Which of the 14 crystals that contain indium has an effective electron mass of 0.48 mₑ, within 0.02 mₑ, is found by calculating candidates in turn with PBEsol in Quantum ESPRESSO 7.5.

For each candidate, the band gap is already available from previous calculations:

```
candidate    structure  band gap (eV)
Y3Sc2InN6        P-3m1           0.42
AlGa3InP5          R3m           1.09
Sc3InSi4O14         C2           4.05
Al7InP8            R3m           0.90
LiInO2        P4_12_12           1.74
Al3InO6             R3           3.68
LaInO3            Pnma           2.88
Sc2GaInB2N6         C2           1.65
ZnIn2Se4          Aem2           0.84
Al4GaInP6         P3m1           1.05
GaIn2B3N6           Cm           1.43
AlIn6As2P5         R3m           0.32
YIn3N4            C2/m           0.59
In2S3               Cc           1.53
```

For crystals that contain indium, earlier results indicate that the effective electron mass is mostly larger where the band gap is larger. The choice of candidates follows this trend.

The first candidate is ZnIn2Se4. Its effective electron mass comes out at 0.09 mₑ.

The last result is too low, so the next candidate has a larger band gap: LaInO3, with 2.88 eV. It gives 0.47 mₑ.

The result is within the tolerance, so this is the crystal that was looked for.